### Adjusting the volume per atom of Ga2Ge2Te5 (P-3m1) by varying the biaxial strain in the (0001) plane

Our question concerns Ga2Ge2Te5 (P-3m1): for which biaxial strain in the (0001) plane is its volume per atom equal to 27.44 Å³, within a tolerance of 0.04 Å³? We answer it by calculation, using VASP with rev-vdW-DF2. It should be kept in mind that runs are possible at -1.6, -0.8, 0, +0.8 and +1.6 % and at no other settings.

At 0 %, the calculated value is 27.11 Å³. The current value is too low. From physics we expect the following: stretching a crystal usually gives it more volume. Following this, we continue with +0.8 % and obtain 27.28 Å³. The last two runs define a straight line, which crosses the target at approximately +1.55 %. At the nearest available setting, +1.6 %, we obtain 27.43 Å³. This lies within the tolerance, and we stop the search at this point.